We wish to know the pressure at which the change in volume per atom of ZnSiN2 (P3m1) comes to -1.6 %, give or take 0.1 %. Calculations with PBE, carried out in GPAW, will settle the question. Only the settings 1.5, 3, 4.5 and 6 GPa can be computed. Intermediate values are not available.

Starting at 4.5 GPa, the result is -2.5 %. Since the result is too low and its trend is not yet known, a second calculation is carried out at 1.5 GPa, giving -0.9 %. A straight line through the last two runs reaches the target at about 2.8 GPa. The nearest available setting is 3 GPa, which gives -1.7 %. This lies within the tolerance, so we are finished after three runs.